Searching over thickness of a film with (11-20) faces for a target band gap in Cd2TeSe (R3m)

Here we search for one setting. What thickness of a film with (11-20) faces brings the band gap of Cd2TeSe (R3m) to 1.48 eV? We accept any result within 0.03 eV. The runs use VASP with PBE. Before these calculations, each structure was relaxed with PBEsol. Keep in mind that we cannot pick any setting we like. Runs exist for 4.5, 6.7, 8.9 and 11.1 Å and nothing else.

The first run is at 4.5 Å. It gives 1.95 eV. The first run sat at the edge of the available settings. Its result was too high, so every remaining candidate lies on one side. We try 8.9 Å and get 1.40 eV. We have the target trapped between 4.5 Å and 8.9 Å. The next run goes in the middle ground, at 6.7 Å. It returns 1.47 eV. This is within the tolerance, and the search ends. In total we made three runs.